Adjustment of number of layers toward a set ionisation energy for HfS2 (CdI2 type)

The target was an ionisation energy of 7.23 eV for HfS2 (CdI2 type), within 0.01 eV, reached by varying the number of layers. The calculations used PBE0@PBE in GPAW. The crystal structures had been relaxed with PBE+D3(BJ) before these calculations. Runs were possible only at 1, 2, 3 and 5 layers.

The search started at 2 layers, which gave 7.20 eV. Too low, but one point did not fix the direction. A second run at 5 layers gave 7.12 eV. Since the last step had moved away from the target, 1 layer was tried next, on the opposite side. It returned 7.23 eV. The tolerance was met at this point, and the search for 7.23 eV was complete.